### Finding the biaxial strain in the (001) plane that gives Fe2MoB4 (Immm) a chosen strain normal to the plane

In this search, the setting that changes is the biaxial strain in the (001) plane, and the goal is a strain normal to the plane of 1.398 % for Fe2MoB4 (Immm), within 0.100 %. All runs use MACE-MPA-0 in MACE. It helps to keep in mind that the calculations cover just -2, -1, +1 and +2 %, and nothing beyond these settings.

Starting at +1 %, the calculation returns -0.631 %. The value so far is too low. Since a crystal that is stretched in a plane usually gets thinner across it, the next setting to try is -2 %, on the side this points to. It gives 1.367 %. With this, the target of 1.398 % is met within the tolerance, and no further runs are needed.